Finding the biaxial strain in the (0001) plane at which Ti3Co3SiGe2 (P-62m) reaches a target density

Which biaxial strain in the (0001) plane gives Ti3Co3SiGe2 (P-62m) a density of 6.700 g/cm³? We accept results within 0.006 g/cm³. The calculations use GPAW 26.7.0 with PBE. We can only run the calculation at -1, -0.5, 0, +0.5 and +1 %. No other settings are available.

We begin with 0 % and obtain 6.749 g/cm³. The last run gives a value that is too high. The next setting follows from the fact that stretching a crystal usually lowers its density. It is +0.5 %, and it gives 6.722 g/cm³. A straight line through the last two runs reaches the target at about +0.91 %. The nearest available setting is +1 %. It gives 6.700 g/cm³. The value matches 6.700 g/cm³ within the tolerance, and no further run is needed.